Finding the pressure that gives SrSnO3 (I4/mcm) its target lattice parameter a

We look for the pressure that gives SrSnO3 (I4/mcm) a lattice parameter a of 5.7008 Å, to within 0.0040 Å, using PET-OMat-S in UPET 0.3.1. The setup allows runs at 0, 1.5, 3 and 6 GPa and at no other settings.

We begin with 0 GPa, which yields 5.7445 Å. So far the value is too high, and pressure usually shortens the lattice parameters. This points to 1.5 GPa as the next setting. It gives 5.7220 Å. From the last two runs a straight line gives roughly 2.9 GPa. We take 3 GPa as the nearest setting. Result: 5.7005 Å. This is within the tolerance, so the search stops here.